Screening crystals that contain sulfur for a set minimum direct gap

Using AM05 in VASP, we calculate the minimum direct gap of 13 crystals that contain sulfur, one at a time, until we find one at 2.72 eV within 0.10 eV. The crystal structures had been relaxed beforehand with PBEsol. Here is the mean atomic mass of each candidate, known before the search begins.

| candidate | mean atomic mass (u) |
|---|---|
| Zn4PbS5 (R3m) | 62.9 |
| NaNbS2 (P6_3/mmc) | 45.0 |
| FeAsS (P2_1/c) | 54.3 |
| CdPbS2 (Cm) | 95.9 |
| Al2S3 (R-3c) | 30.0 |
| Zn5Te3S2 (R3m) | 77.4 |
| Pb3SeS2 (P-3m1) | 127.4 |
| BaSr2S3 (P-3m1) | 68.1 |
| Ge5Te3S2 (Cm) | 81.0 |
| MgS (P6_3mc) | 28.2 |
| RbLaHf2S6 (P4/mmm) | 77.4 |
| Fe2GeSeS2 (Pc) | 54.6 |
| Cd2SeS (R3m) | 84.0 |

Earlier results for crystals that contain sulfur show that those with a higher mean atomic mass mostly have a smaller minimum direct gap. We use this to guide the choice among the candidates.

Starting with CdPbS2, we find a minimum direct gap of 1.46 eV.

The value lies below the target, so we turn to Zn4PbS5, whose mean atomic mass of 62.9 u is lower. It comes out at 1.16 eV.

Zn4PbS5 did not behave as the rule of thumb suggested: its result moved away from the target. So the mean atomic mass is not the whole story, and we keep searching. We are too low, which points to a crystal with a lower mean atomic mass. With 30.0 u, Al2S3 fits, and it gives 2.72 eV.

This is the crystal we were looking for.